### Share of As replaced by Sb as a route to a target lattice parameter a in GaInAsP (Cm)

This search looks for the share of As replaced by Sb at which the lattice parameter a of GaInAsP (Cm) equals 21.66 Å, to within 0.04 Å. All runs are done with PBEsol in VASP. A run can be set up at 0, 33.3, 66.7 and 100 %, but not at any other setting.

The search starts at 100 %. The result is 21.93 Å. The result of the first run, taken at an end of the available settings, is too high. This leaves the settings on one side only. With 66.7 %, the calculation gives 21.64 Å. That lies within the tolerance around the target of 21.66 Å. The search stops here.